Which of 13 crystals of space group I4/mmm has a volume per atom of 12.9 Å³, within 0.4 Å³? Candidates are calculated one after another with SevenNet-0, run in SevenNet.

Known in advance for all candidates is the mean atomic mass, given in the following table.

```
candidate   mean atomic mass (u)
Sr4Bi2O                      112
Ca3Ru2O7                      36
Pd2Pt3                       160
CrFeRh2                       78
In2Cd5Ag                     112
NbPd3                        103
Sr2TiN2Cl2                    46
TaSi2                         79
ScAlTl2F8                     53
HfNi2Si2                      70
SrO2                          40
BaCu2As2                      83
AlAu2                        140
```

Earlier results for crystals of space group I4/mmm show that those with a higher mean atomic mass mostly have a larger volume per atom. This was used to guide the choice.

A first calculation, for TaSi2, gives 15.0 Å³.

The result is too high, so a crystal with a lower mean atomic mass is taken next: HfNi2Si2, with 70 u. It gives 13.6 Å³.

Since the last value exceeds the target, a candidate with a lower mean atomic mass is chosen. Sr2TiN2Cl2 (46 u) gives 18.5 Å³.

The rule of thumb fails for Sr2TiN2Cl2: its result lies further from the target. The mean atomic mass therefore does not decide alone. More candidates follow. Since the last value exceeds the target, a candidate with a lower mean atomic mass is chosen. Ca3Ru2O7 (36 u) gives 12.7 Å³.

With this, a crystal matching the target of 12.9 Å³ is identified. The search ends here.